Among 10 crystals that contain phosphorus, we look for one with a density of 4.3 g/cm³, within 0.2 g/cm³. The density is calculated for one candidate at a time with PBEsol in VASP 6.6.1. The mean atomic mass of every candidate is already known and is listed in the table below.

| candidate | structure | mean atomic mass (u) |
|---|---|---|
| Nb4As3P | C2 | 78.42 |
| Al3GaIn4As4P4 | P1 | 64.60 |
| AlGa3InAsP4 | Cm | 54.98 |
| ZnSn5BiAsP2 | Amm2 | 100.48 |
| MnCrBiP | P3m1 | 86.72 |
| CdGe2SnP4 | Cm | 62.53 |
| AlInAsP3 | P3m1 | 51.61 |
| CrP2 | C2/m | 37.98 |
| B6Sb2AsP3 | Pm | 39.69 |
| Li2PNO2 | Cmc2_1 | 15.14 |

Among crystals that contain phosphorus, a higher mean atomic mass has mostly gone together with a higher density in earlier results, and the search makes use of this.

The calculation for CdGe2SnP4, the first candidate, gives 4.8 g/cm³. The result is above the target. Turning to a crystal with a lower mean atomic mass, we pick AlGa3InAsP4 (54.98 u) and get 4.2 g/cm³. With this, the target of 4.3 g/cm³ is met within the tolerance, and the search among the crystals is over.